Among 12 crystals that contain zirconium, we look for one with a Young's modulus of 65.64 GPa, within 5.00 GPa, calculating each candidate separately with MACE-MPA-0+D3(BJ) in MACE. The table lists the mean nearest-neighbour distance of each candidate, taken from earlier calculations.

\begin{tabular}{lrr}
\hline
candidate & structure & mean nearest-neighbour distance (Å) \\
\hline
Mg2ZrHfTi2O10 & Cm & 1.96 \\
SrZr2PbO6 & Amm2 & 2.17 \\
ZrHf2TiS8 & C2/m & 2.49 \\
Zr2Se3S & Cm & 2.62 \\
Na2CaZrO4 & P1 & 2.20 \\
ZrTiSn2S8 & P2 & 2.49 \\
ZrSn3S8 & C2/m & 2.57 \\
Zr4BiSb3O14 & R-3m & 2.16 \\
Ba2ZrPbO6 & Fm-3m & 2.29 \\
Sc4ZrHfO10 & Amm2 & 2.05 \\
CsZr2BiO6 & P4/mmm & 2.25 \\
ZrZnO3 & R3c & 2.02 \\
\hline
\end{tabular}

Earlier results indicate that, for crystals that contain zirconium, the Young's modulus is mostly lower where the mean nearest-neighbour distance is larger. The choice of candidates follows this pattern.

First in line is ZrZnO3, with a calculated value of 168.43 GPa. To bring the value down, the search moves to a larger mean nearest-neighbour distance. With 2.49 Å, ZrHf2TiS8 is chosen, and it gives 66.18 GPa. That matches the target of 65.64 GPa, so this is the crystal that was sought.